The target is a Young's modulus of 49.94 GPa, within 5.00 GPa, among 10 crystals that contain bismuth. The Young's modulus is obtained for one candidate at a time from PBE calculations in VASP. For each candidate, the formation energy has been obtained in earlier calculations. These values are as follows.

| candidate | structure | formation energy (eV/atom) |
|---|---|---|
| Ca6BiSbN2 | Fm-3m | -1.0630 |
| ScGa2BiO6 | R3 | -2.0279 |
| GaBiO3 | P6_3/mmc | -1.4317 |
| YRuBi | half-Heusler | -0.2577 |
| KBiS2 | R-3m | -0.7986 |
| Ba2TaBiO6 | C2/m | -2.5400 |
| ScAl2BiO6 | R3 | -2.6197 |
| Li2AgBi | Heusler | -0.3613 |
| HgSiBiN | P3m1 | 0.4845 |
| NiBi2 | C2/m | -0.0474 |

Among crystals that contain bismuth, a higher formation energy has mostly gone with a lower Young's modulus in earlier results, and the search makes use of this.

1. The first crystal calculated is YRuBi, with the result 89.36 GPa.
2. With the value too high, HgSiBiN is chosen next for its higher formation energy of 0.4845 eV/atom. Its result is 40.36 GPa.
3. This is too low, so a crystal with a lower formation energy is taken next: NiBi2, whose formation energy is -0.0474 eV/atom. It gives 51.36 GPa.

This crystal is therefore the one sought, and the search ends.